The objective was a mean nearest-neighbour distance of 2.3911 Å, within 0.0200 Å, from one of 12 crystals of space group I-4. Candidates were calculated one after another in VASP with r2SCAN. The table below gives the known mean atomic mass for every candidate.

\begin{tabular}{lr}
\hline
candidate & mean atomic mass (u) \\
\hline
MgHg4S5 & 99 \\
Be2SiSnSb4 & 81 \\
Cd2SiGeP4 & 56 \\
ZrHfTiSiS8 & 50 \\
HfSn5N8 & 63 \\
Na2GaInS4 & 45 \\
ZnCuAgSiSe4 & 73 \\
Zr2NbAlO8 & 36 \\
Mg2VGaP4 & 37 \\
BPS4 & 28 \\
CuAgHgSiSe4 & 89 \\
HfSiGeSnO8 & 44 \\
\hline
\end{tabular}

Previous results for crystals of space group I-4 had shown that a higher mean atomic mass was mostly accompanied by a larger mean nearest-neighbour distance, and the next pick was based on this. Run one was done for Zr2NbAlO8 and gave 1.8921 Å. Too low. The next candidate, Be2SiSnSb4, had a higher mean atomic mass (81 u) and gave 2.5191 Å. A straight line through the last two results put the target at a mean atomic mass of about 72 u. Of the remaining candidates, ZnCuAgSiSe4 came nearest (73 u) and gave 2.3807 Å. The result met the target of 2.3911 Å within the tolerance, so this was the crystal being sought.